### Candidates among crystals that contain magnesium with a prescribed band gap

Among 12 crystals that contain magnesium, a crystal with a band gap of 2.72 eV, within 0.20 eV, is sought. Calculations with GLLB-SC in GPAW 26.7.0 are carried out for one candidate after another. The crystal structures had been relaxed with PBE before these calculations.

The candidates are listed below together with their known mean atomic mass.

| candidate | mean atomic mass (u) |
|---|---|
| MgZnPbS3 (Imm2) | 65.51 |
| MgCd2HgSe4 (Pmm2) | 95.70 |
| MgTiO3 (R-3) | 24.03 |
| Mg4Te2SeS (Pm) | 57.93 |
| Mg3ZnO4 (P3m1) | 25.29 |
| MgZn7S8 (P3m1) | 46.15 |
| MgZnSiGeN4 (P1) | 30.80 |
| MgH2SeO5 (C2/c) | 20.59 |
| MgZnSeS (Pmm2) | 50.18 |
| MgZn2O3 (Cm) | 33.84 |
| MgZnSe2 (P6_3mc) | 61.91 |
| MgSiP2 (Pna2_1) | 28.58 |

A trend known from earlier results for crystals that contain magnesium was used: a higher mean atomic mass mostly goes with a smaller band gap.

The first candidate is MgZnSeS, and its band gap comes out as 3.59 eV.

Since the value is too high, a candidate with a higher mean atomic mass is chosen. MgZnSe2 (61.91 u) gives 2.78 eV.

The target 2.72 eV is thereby met, so this crystal was taken as the one looked for.